**Finding the biaxial strain in the (100) plane that gives V2Mn2O7 (C2/m) the wanted band gap**

I want to know at which biaxial strain in the (100) plane the band gap of V2Mn2O7 (C2/m) comes to 0.49 eV, within 0.01 eV. To find out, I run r2SCAN calculations in GPAW. I can only run the calculation at the following settings: 0, +1, +2 and +3 %.

The first run, at 0 %, gives 0.53 eV. At the extreme setting I started from, the result was too high. With just one direction left open, +1 % is next, and it gives 0.49 eV. That is close enough to the target of 0.49 eV, and I stop after two runs.